This search looks for the pressure at which the lattice parameter c of Hf2S (P6_3/mmc) equals 11.511 Å, with a tolerance of 0.010 Å. The calculations are done with PET-MAD-S 1.6 in UPET. Calculations are available only at 0, 4, 8 and 12 GPa.

A first calculation at 8 GPa yields 11.595 Å. So far the result is too high. It is known that pressure usually shortens the lattice parameters. The search therefore moves to 12 GPa, which gives 11.516 Å. The search ends here, after two runs. The result is within the tolerance.